## Selecting, from crystals that contain magnesium, a crystal of given shear modulus

The question considered here is which of 11 crystals that contain magnesium reaches a shear modulus of 29.1 GPa to within 1.0 GPa. Calculations in SIESTA with PBEsol address it, candidate by candidate. The following table lists the volume per atom of the candidates, taken from earlier calculations.

```
candidate	structure	volume per atom (Å³)
MgPbSeS	R3m	23.4
MgZnO2	Pmn2_1	11.9
MgZnGa4O8	F-43m	10.6
MgSnAs2	I-42d	28.0
Mg3ZnSe4	C2/m	20.2
Mg2AlAuTe4	I-42m	32.0
MgS	zinc blende	23.1
MgAuSb	half-Heusler	23.0
Mg2CdAg	Heusler	19.0
MgTe	P6_422	29.9
MgZnF4	Cmmm	11.5
```

Among crystals that contain magnesium, a larger volume per atom has generally been found to accompany a lower shear modulus in earlier results. The selection of candidates is guided accordingly.

The search begins with MgZnF4, for which the calculation gives 39.3 GPa. To lower the result, a candidate with a larger volume per atom is selected, namely Mg2CdAg (19.0 Å³). It yields 28.2 GPa. The result matches the target of 29.1 GPa within the tolerance, so this crystal is identified as the one sought.